This section follows a search through 13 crystals that contain fluorine for a band gap of 2.890 eV, with a tolerance of 0.200 eV, where each candidate was calculated in turn with r2SCAN in GPAW.

Known from earlier work, the formation energy of each candidate appears in the table below.

```
candidate           formation energy (eV/atom)
Mg4Cl5F3 (P-43m)                        -2.307
CaZnF4 (I4_1/a)                         -3.389
NaSbF4 (R-3m)                           -2.531
Rb2GeF6 (Fm-3m)                         -2.996
CaFeSbF (P4/nmm)                        -1.767
Cs2ZrZn3F12 (R-3m)                      -3.112
Mg2FeF6 (Fm-3m)                         -2.442
K2PbClF6 (Fm-3m)                        -2.060
Na3ScI4F2 (I4/mmm)                      -2.113
K2NiF6 (Fm-3m)                          -2.473
BaMgCl2F2 (Cm)                          -3.237
In2NiF4 (I4/mmm)                        -1.907
Zn3CoF8 (C2/m)                          -2.478
```

For crystals that contain fluorine, previous results indicate that the band gap is mostly smaller when the formation energy is higher, and the search made use of this.

NaSbF4 is taken first, and its band gap comes to 4.063 eV. Since the result lies above the target, the next candidate has a higher formation energy. It is Mg4Cl5F3, at -2.307 eV/atom, and it gives 4.303 eV. Against the expected trend, the result for Mg4Cl5F3 lies further from the target, a sign that more than the formation energy matters. The search proceeds. Being too high, the result leads to K2PbClF6, a candidate with a higher formation energy of -2.060 eV/atom. Its calculation gives 0.000 eV. The two most recent results, joined by a straight line, point to a formation energy near -2.226 eV/atom, and Na3ScI4F2, with -2.113 eV/atom the closest of those left, gives 2.993 eV. This crystal meets the target within the tolerance and ends the search.